This entry searches 11 crystals that contain potassium for a band gap of 1.297 eV, allowing a deviation of 0.090 eV. Each candidate is calculated separately with WC in PySCF 2.15.1. All structures used here were first relaxed with r2SCAN. The mean atomic mass is already known for each candidate and is listed below:

| candidate | mean atomic mass (u) |
|---|---|
| KHgSe (C2/m) | 106.22 |
| K2Te (antifluorite) | 68.60 |
| KIn2AsC (P4mm) | 71.13 |
| K2S (antifluorite) | 36.75 |
| K2Sb4S7 (C2/c) | 60.74 |
| K2Bi4S7 (C2/c) | 87.58 |
| K2Se (antifluorite) | 52.39 |
| KIn2SbC (P4mm) | 80.50 |
| K2As4S7 (C2/c) | 46.33 |
| KIn2PC (P4mm) | 62.34 |
| K2P4S7 (C2/c) | 32.81 |

For crystals that contain potassium, previous results indicate that the band gap is mostly smaller where the mean atomic mass is higher. The choice of the next candidate is based on this trend.

The first candidate is K2Se, for which the band gap comes out as 2.143 eV. Since the value is too high, K2Te is calculated next, its mean atomic mass (68.60 u) being higher. The result is 2.058 eV. The value lies above the target. The search therefore turns to K2Bi4S7, whose mean atomic mass of 87.58 u is higher, and obtains 1.279 eV. This crystal therefore meets the requirement, and the search ends.